**Finding the pressure that gives ReWO6 (P4/mmm) the right density**

At what pressure does ReWO6 (P4/mmm) arrive at a density of 7.30 g/cm³, give or take 0.01 g/cm³? The search below answers this with PET-MAD-S 1.6 calculations in UPET. Runs are available at 0, 3, 6 and 9 GPa and at no other settings.

Starting at 9 GPa, the calculation returns 7.47 g/cm³. So far the result is too high. Physics offers a guide here: pressure raises the density. Following that hint, the next run uses 6 GPa and yields 7.39 g/cm³. A straight line through the last two runs reaches the target at about 2.6 GPa. The nearest available setting is 3 GPa, which gives 7.30 g/cm³. That falls inside the tolerance, which brings the search to a close.